# Films that contain phosphorus screened for a target electron affinity

We look for a crystal with an electron affinity of 3.86 eV, within 0.04 eV, among 14 films that contain phosphorus. Candidates are calculated one at a time with HSE06@PBE, using GPAW 26.7.0. The structures used here come from an earlier relaxation with PBEsol. The table below lists the band gap of every candidate, taken from earlier calculations.

<table>
<tr><th>candidate</th><th>crystal structure</th><th>film</th><th>band gap (eV)</th></tr>
<tr><td>GaIn4P5(100)</td><td>Imm2</td><td>6.1 Å</td><td>1.1</td></tr>
<tr><td>AlGa2P3(100)</td><td>I-4m2</td><td>7.7 Å</td><td>2.0</td></tr>
<tr><td>GaInP2(11-20)</td><td>R3m</td><td>8.0 Å</td><td>2.0</td></tr>
<tr><td>Si15P2N18(0001)</td><td>–</td><td>7 Å, P at the surface</td><td>2.8</td></tr>
<tr><td>Ga4InAs2P3(010)</td><td>Cm</td><td>5.9 Å</td><td>1.0</td></tr>
<tr><td>GaIn2P3(100)</td><td>I-4m2</td><td>8.1 Å</td><td>1.9</td></tr>
<tr><td>AlGa2In3P6(100)</td><td>C2</td><td>6.0 Å</td><td>1.3</td></tr>
<tr><td>BP(110)</td><td>zinc blende</td><td>9.6 Å</td><td>1.2</td></tr>
<tr><td>GaInAsP(010)</td><td>Cm</td><td>10.2 Å</td><td>1.5</td></tr>
<tr><td>Zn2PI(11-20)</td><td>P3m1</td><td>4.0 Å</td><td>3.7</td></tr>
<tr><td>GaPO4(110)</td><td>C222_1</td><td>9.9 Å</td><td>5.8</td></tr>
<tr><td>Ga2AsP(100)</td><td>Pmn2_1</td><td>5.9 Å</td><td>0.9</td></tr>
<tr><td>AlPO4(100)</td><td>I-4</td><td>10.1 Å</td><td>5.8</td></tr>
<tr><td>Ga4Sb2AsP(010)</td><td>Cm</td><td>10.3 Å</td><td>1.2</td></tr>
</table>

Among films that contain phosphorus, a larger band gap has mostly gone together with a smaller electron affinity in earlier results, and the search uses this to choose the next candidate. The first candidate is GaInP2(11-20), and its electron affinity comes out at 3.74 eV. The result is below the target. We therefore move to a crystal with a smaller band gap, namely GaInAsP(010) (1.5 eV), which gives 3.95 eV. A linear estimate from the last two results places the target near a band gap of 1.7 eV. The closest remaining candidate is GaIn2P3(100) (1.9 eV), which gives 3.75 eV. The search stops here. Based on the results collected and the rule used for the search, the crystal we are looking for should have a band gap between 1.5 eV and 1.9 eV, but no candidate that has not yet been tried lies in that interval. The nearest value found was 3.95 eV, for GaInAsP(010).